## A survey of crystals of space group Cm for a prescribed Debye temperature

To find a crystal with a Debye temperature of 488.2 K, within 10.0 K, among 16 crystals of space group Cm, the candidates are calculated successively with SevenNet-l3i5 in SevenNet.

The following table lists the candidates together with their known mean atomic mass.

| candidate | mean atomic mass (u) |
|---|---|
| Zn2CdNiO4 | 45.7 |
| Ga4InSb5 | 100.3 |
| Zr2Si2SO7 | 31.9 |
| Bi2TeC | 139.4 |
| MgZnSi2GeO8 | 26.7 |
| AlGaIn6N8 | 56.1 |
| LuAlGa2O6 | 43.7 |
| MgCoCu2O4 | 34.3 |
| Sc2GaInS6 | 46.7 |
| Fe3Co3Ni4Pd2 | 66.0 |
| Mg2Sn2SeS3 | 57.6 |
| Pt3Te4Se2 | 139.3 |
| Zn4CdGeO6 | 45.2 |
| ZnCd4HgTe3Se3 | 111.3 |
| Al3GaIn2Sb3As3 | 80.9 |
| Mg2TiSn3O10 | 38.3 |

For crystals of space group Cm, earlier results suggest that a higher mean atomic mass usually accompanies a lower Debye temperature, and the candidates are chosen with this in mind.

AlGaIn6N8 is calculated first and gives 417.2 K. This result is too low, so a crystal with a lower mean atomic mass is taken next: Mg2TiSn3O10, with a mean atomic mass of 38.3 u. It gives 486.2 K. Accordingly, this is the crystal that was looked for, and no further candidates need be examined.